We search 10 crystals that contain molybdenum for a formation energy of -0.29 eV/atom, within 0.03 eV/atom. One candidate is calculated at a time, with LAK in VASP.

Known mean atomic mass of each candidate:

| candidate | mean atomic mass (u) |
|---|---|
| W2MoSi5Ge (Cm) | 75.2 |
| VAlMo (I4mm) | 58.0 |
| TiCo2Mo (Cmmm) | 65.4 |
| HfMo2CN2 (P3m1) | 68.4 |
| Nb2Mo2Si7Ge (P4mm) | 53.9 |
| V3MoN4 (P-6m2) | 38.1 |
| Ta2VMo3 (P4/mmm) | 116.8 |
| TiCu2AgMo (I4mm) | 75.8 |
| TaMo3N4 (P-3m1) | 65.6 |
| NbCo2Mo (Cmmm) | 76.7 |

For crystals that contain molybdenum, earlier results link the two properties. Those with a higher mean atomic mass mostly have a higher formation energy. The next candidate is chosen on this basis.

1. We start with TiCo2Mo. It gives 0.19 eV/atom.
2. This is too high. So a crystal with a lower mean atomic mass is next: V3MoN4, with 38.1 u. It gives -1.07 eV/atom.
3. A straight line through the last two results points to a mean atomic mass of about 55.0 u. So Nb2Mo2Si7Ge, with 53.9 u, is next. This gives -0.31 eV/atom.

This is the one that was looked for. The search stops after three runs.